## Finding the share of Be replaced by Cd that gives BeSe (zinc blende) a chosen density

Runs in VASP 6.6.1 with LAK are used to find the share of Be replaced by Cd at which the density of BeSe (zinc blende) comes to 5.3 g/cm³, to within 0.1 g/cm³. The choice is restricted to 0, 25, 50, 75 and 100 %.

The first run, at 0 %, gives 4.2 g/cm³. Since the first run sat at the edge of the available settings and its value was too low, the remaining settings all lie on one side. Of these, 50 % is tried next and gives 4.9 g/cm³. A straight line through the two latest points meets the target at roughly 79 %. Next is 75 %, the nearest available, giving 5.1 g/cm³. The last step went the right way but not far enough. Next is 100 %, which gives 5.3 g/cm³. This is close enough, and the search ends.